We want the band gap of K2CaC2O6 (R-3m) to be 4.287 eV, within 0.004 eV. The question is which biaxial strain in the (10-10) plane gives this. Calculations with LDA in GPAW 26.7.0 answer it. All structures were first relaxed. This was done with PBEsol. The runs can be done at -3, -2, -1 and 0 %. No other settings are possible.

The first run is at 0 %. It gives 4.243 eV. Step 2. The value from the first run is too low. That run used an end setting, so all remaining settings lie on one side of it. We take -2 % next. The result is 4.313 eV. A linear estimate from the last two runs gives about -1.3 %. The nearest available setting is -1 %. There we get 4.286 eV. This is within the tolerance, so the search ends.